**Which of the films that contain silicon has the desired electron affinity?**

Out of 11 films that contain silicon, we look for a crystal whose electron affinity comes to 3.99 eV, allowing 0.07 eV. Its electron affinity is computed candidate by candidate with PBEsol in GPAW.

The table below lists, for each candidate, the band gap obtained in earlier calculations.

```
candidate        crystal structure                    film  band gap (eV)
Si2GeC(100)                 Pmn2_1                   8.1 Å            0.2
ZrSiN2F2(010)                 Fdd2                   7.4 Å            2.7
Si2SeO3(0001)                    –  7 Å, Se at the surface            2.3
Mg2SiO4(010)                  Pbam                  13.2 Å            3.7
SiGe5(100)                    Imm2         4.0 Å, H-capped            1.9
CsRbSiI5Br(010)               Imm2                  11.9 Å            0.3
Si3GeSn2(100)                I-4m2         6.2 Å, H-capped            1.0
SiC(110)               zinc blende         7.7 Å, H-capped            1.9
SiSn(010)                       Cm         6.3 Å, H-capped            1.3
Mg2SiSnN4(100)                 I-4                   4.7 Å            0.9
SiGeAs2O(010)                   Cc                  12.7 Å            0.8
```

Among films that contain silicon, a larger band gap has mostly gone together with a smaller electron affinity in earlier results, and the search uses this to decide which candidate to try.

We start with CsRbSiI5Br(010), for which the calculation gives 5.20 eV. Since the value lies above the target, we turn to a crystal with a larger band gap, namely SiGe5(100) with 1.9 eV, and obtain 2.99 eV. The linear estimate based on the two most recent results is a band gap of about 1.2 eV. SiSn(010) comes closest among the remaining crystals, at 1.3 eV, and gives 3.30 eV. Since the value lies below the target, we turn to a crystal with a smaller band gap, namely Mg2SiSnN4(100) with 0.9 eV, and obtain 3.58 eV. That result is too low, so a crystal with a smaller band gap comes next: SiGeAs2O(010), whose band gap is 0.8 eV. It gives 4.38 eV. At this point the search comes to an end without finding the crystal it was after. Both the guiding rule and the earlier results indicate a band gap between 0.8 eV and 0.9 eV, but among the candidates not yet tried there is none whose band gap lies between these bounds. The closest of the computed values was that of SiGeAs2O(010), namely 4.38 eV.